# Tuning the volume per atom of CdPbS2 (I4/mcm) by adjusting the pressure

The question here is at which pressure the volume per atom of CdPbS2 (I4/mcm) reaches 20.84 Å³, within 0.09 Å³. We answer it with r2SCAN calculations in GPAW 26.7.0. The available settings for this search are 0, 1.5, 3, 4.5 and 6 GPa, so the answer has to be taken from these alone.

The first run, at 0 GPa, gives 22.68 Å³. With the value too high, the choice of the next setting follows from the fact that pressure lowers the volume per atom. Accordingly, 3 GPa is tried next, and it yields 21.66 Å³. A straight line through the last two runs reaches the target at about 5.4 GPa. The nearest available setting is 6 GPa, which gives 20.85 Å³. With 20.85 Å³ at 6 GPa, the target of 20.84 Å³ is reached within the tolerance after three runs.

The runs are gathered below in the order they were performed.

| pressure (GPa) | volume per atom (Å³) |
|---|---|
| 0 | 22.68 |
| 3 | 21.66 |
| 6 | 20.85 |